### Finding the biaxial strain in the (110) plane that sets the volume per atom of ZrHfPb2O6 (P4mm)

This search looks for the biaxial strain in the (110) plane at which the volume per atom of ZrHfPb2O6 (P4mm) comes to 14.43 Å³, within 0.03 Å³. Each run uses SevenNet-l3i5+D3(BJ) in SevenNet 0.13.0. Only the values -1.6, -0.8, 0, +0.8 and +1.6 % can be sampled in the calculations.

The search begins at +1.6 %, which gives 14.88 Å³. The value so far is too high. We know that stretching a crystal usually gives it more volume. The next run therefore used 0 %. It gave 14.56 Å³. The last two runs, joined by a straight line, point to about -0.65 %. At -0.8 %, the nearest available setting, the result is 14.41 Å³. The value is within the tolerance. No further runs are needed. The search took three runs.